The question here is at which pressure the minimum direct gap of Al2Ga2Se3S (P3m1) reaches 1.62 eV, within 0.01 eV. Calculations with PBE+D3(BJ) in the unnamed code answer it. Keep in mind that we can only run the calculations at 0, 1.5, 3 and 6 GPa, so the answer has to be one of those settings.

I started at 0 GPa, which gives 1.59 eV. Starting at an extreme setting has a useful consequence here: the value was too low, so every remaining candidate lies on the same side. The next run used 1.5 GPa and returned 1.62 eV. Since this is within the tolerance, the search is finished, with two runs in total.